### Finding the pressure for a target density in MoB (I4_1/amd)

At which pressure does the density of MoB (I4_1/amd) come to 8.76 g/cm³, within 0.01 g/cm³? This is answered with calculations in VASP, using PBEsol. We can run calculations at the following settings only: 0, 2, 4 and 6 GPa.

At 0 GPa, the first run gives 8.71 g/cm³.

The current value is too low. From physics, pressure raises the density. The search therefore moves to 2 GPa. This run gives 8.76 g/cm³.

This value is close enough to 8.76 g/cm³. The search ends after two runs.